So for TaWMoP3 (Amm2), we're looking for the share of P replaced by As where the density comes out at 11.24 g/cm³, within 0.05 g/cm³. The runs are PBE, done in CP2K. Runs are possible at 0, 33.3, 66.7, 83.3 and 100 %. That's the full list.

At 83.3 %, the result is 11.08 g/cm³. That's our starting point. That's too low. One run doesn't tell us which way to go. So we try 33.3 % next. It gives 10.58 g/cm³. A linear estimate from the last two runs says about 99 %. Closest available is 100 %. It gives 11.24 g/cm³. This one is within the tolerance. So we are finished. It took three runs.